We look for the share of Ga replaced by Al at which the volume per atom of Ga2AsP (P3m1) reaches 22.163 Å³ within 0.005 Å³, and answer this with PBE calculations in VASP. Only the settings 0, 33.3, 50, 83.3 and 100 % are open to calculation.

Our first run uses 33.3 % and returns 22.217 Å³. Since the result is too high and one run does not fix the direction, a second run follows at 50 %. It gives 22.207 Å³. The direction is right, but the step is too short. At 83.3 %, further along, the result is 22.176 Å³. Drawing a straight line through the last two results, we expect the target at about 97 %. The nearest setting, 100 %, yields 22.153 Å³. The search ends without a match. Between 83.3 % and 100 % the results pass 22.163 Å³, but neither is close enough. The best of them is 100 %, which gives 22.153 Å³. Interpolating linearly between the two results gives roughly 93 % for the target.